Targeting a given bulk modulus within crystals that contain barium

Which of 15 crystals that contain barium reaches a bulk modulus of 38.37 GPa, to within 2.00 GPa? Candidates are calculated in turn with PET-MAD-S 1.6 in UPET 0.3.1.

For each candidate, the volume per atom is known from earlier calculations and appears in the following table.

```
candidate      structure  volume per atom (Å³)
Ba2SnAs2          Cmc2_1                33.302
BaAlGa             P-6m2                29.713
BaSrHf2Pt4Bi4        R3m                26.973
K5BaSrSb3          I-4m2                43.214
BaSO4               Cmcm                16.868
BaSrSn6            Fm-3m                29.725
Ba2Cd2BiAsF2        P4mm                25.201
BaSrMg4Sb4         P-3m1                31.369
Ba3Al2In2           Immm                36.695
Ba2TiMoO6         P4/mmm                12.959
BaPd2SbP            P4mm                23.459
BaSrSi4             P2/m                24.514
BaLaAuSi3           Amm2                24.119
BaAgAs          P6_3/mmc                27.779
BaCd2TeC            P3m1                25.963
```

Earlier results for crystals that contain barium show that those with a larger volume per atom mostly have a lower bulk modulus, and this guides the choice of candidates. First, BaSO4 is calculated, giving a bulk modulus of 48.19 GPa. This is too high, so a crystal with a larger volume per atom is next: BaPd2SbP, with 23.459 Å³. It gives 54.89 GPa. The result for BaPd2SbP moved away from the target, against the rule of thumb, so the volume per atom is not all that matters. The search continues. With the result above the target, the search moves to a larger volume per atom and takes BaSrHf2Pt4Bi4 (26.973 Å³), which gives 65.74 GPa. The step to BaSrHf2Pt4Bi4 led away from the target, against the rule of thumb, so the volume per atom cannot be the whole story. The search carries on. A value that is too high calls for a larger volume per atom, so BaSrMg4Sb4, whose volume per atom is 31.369 Å³, is calculated next, giving 37.45 GPa. This is the crystal sought, and the search ends.